The task is to find, among 12 crystals of space group P3m1 that contain sulfur, one with a volume per atom within 0.50 Å³ of 27.34 Å³. Each candidate requires a separate revTPSS calculation in VASP.

Values of mean atomic mass, already known for all candidates, are as follows.

| candidate | mean atomic mass (u) |
|---|---|
| GeSnSeS | 75.6 |
| Al2CS | 24.5 |
| Cd2SeS | 84.0 |
| CsLiSO | 47.0 |
| Ga2CS | 45.9 |
| Ni2SeS | 57.1 |
| SnPbSeS | 109.2 |
| Hg2SeS | 128.1 |
| In2CS | 68.4 |
| MgCdSeS | 61.9 |
| NaLiSO | 19.5 |
| RbLiSO | 35.1 |

Among crystals of space group P3m1 that contain sulfur, a higher mean atomic mass has in earlier results mostly gone with a larger volume per atom. The choice of candidates follows this rule.

The first run, on RbLiSO, yields 23.23 Å³. Since the value lies below the target, MgCdSeS is chosen for its higher mean atomic mass of 61.9 u. It yields 26.07 Å³. A linear estimate gives about 73.9 u for the mean atomic mass required. Among the candidates not yet calculated, GeSnSeS is closest at 75.6 u. Its result is 23.93 Å³. Deviation: the result for GeSnSeS lies further from the target, although its mean atomic mass suggested otherwise. The mean atomic mass is not decisive by itself. The search is continued. Since the value lies below the target, SnPbSeS is chosen for its higher mean atomic mass of 109.2 u. It yields 27.43 Å³. The tolerance is met, and this crystal is the one looked for. The search took four runs.